A crystal with a band gap of 3.2 eV, within 0.1 eV, is sought among 14 crystals with the zinc-blende structure. One candidate at a time is calculated with LDA (VWN) in FLEUR. All crystal structures had previously been relaxed using r2SCAN.

For all candidates, the mean atomic mass is known in advance, as listed below.

| candidate | mean atomic mass (u) |
|---|---|
| SiSn | 73 |
| InN | 64 |
| GaAs | 72 |
| InP | 73 |
| TaSn | 150 |
| AlP | 29 |
| SiGe | 50 |
| TaGe | 127 |
| ZnO | 41 |
| PdSb | 114 |
| GaSb | 96 |
| ZnS | 49 |
| AlN | 20 |
| ScN | 29 |

The choice of candidates is guided by earlier results for crystals with the zinc-blende structure. In these, the band gap is mostly smaller when the mean atomic mass is higher.

Candidate 1 is SiGe. Its band gap is 0.5 eV. The result is below the target. A lower mean atomic mass is chosen next: AlP, with 29 u, which gives 1.5 eV. Since the value is too low, AlN is taken next for its lower mean atomic mass of 20 u. The result is 3.2 eV. The result agrees with the target of 3.2 eV within the tolerance. This crystal is the one looked for.